Calculations with PET-OMat-S in UPET 0.3.1 were used to find which of 9 crystals of space group P4/mmm has a bulk modulus of 83 GPa, within 5 GPa. We calculated one candidate at a time. The volume per atom of each candidate is known from earlier calculations and is listed below.

| candidate | volume per atom (Å³) |
|---|---|
| HfTiN2 | 10.778 |
| La2AlGaO6 | 11.538 |
| Ba2VPO6 | 12.735 |
| Mn2NiAu | 14.255 |
| TiNiSi2 | 12.819 |
| CdSnTeS | 27.243 |
| Sc2Ga8Cu | 17.373 |
| CaHfAg2Sn4 | 23.197 |
| MgZn2Ni | 14.588 |

The search is guided by a trend seen in earlier results for crystals of space group P4/mmm. In these, a larger volume per atom is mostly accompanied by a lower bulk modulus. The first calculation, for Ba2VPO6, gave 120 GPa. The last result exceeded the target. We therefore moved to a larger volume per atom and calculated Mn2NiAu (14.255 Å³), obtaining 150 GPa. With Mn2NiAu, the result moved away from the target. This shows that the volume per atom is not the whole story. With the result above the target, we turned to Sc2Ga8Cu, whose volume per atom of 17.373 Å³ is larger. It yielded 72 GPa. The last result fell short of the target. We therefore moved to a smaller volume per atom and calculated MgZn2Ni (14.588 Å³), obtaining 83 GPa. It is therefore the crystal that was looked for. The search required four runs.